## BiSbTeSe2 (single layer): biaxial strain in its plane required for a target band gap

For BiSbTeSe2 (single layer), the biaxial strain in its plane giving a band gap of 0.95 eV within 0.01 eV is sought by calculation (PBEsol, GPAW). The calculations can be done at -2, -1, 0, +1 and +2 % and at no other settings.

Run 1, at 0 %, gives 0.83 eV. Below target. To find the direction, a second run at +1 %: 0.77 eV. A linear estimate gives about -2.0 %. Run at -2 %, nearest possible: 0.95 eV. That meets the target 0.95 eV within tolerance. Search stopped after three runs.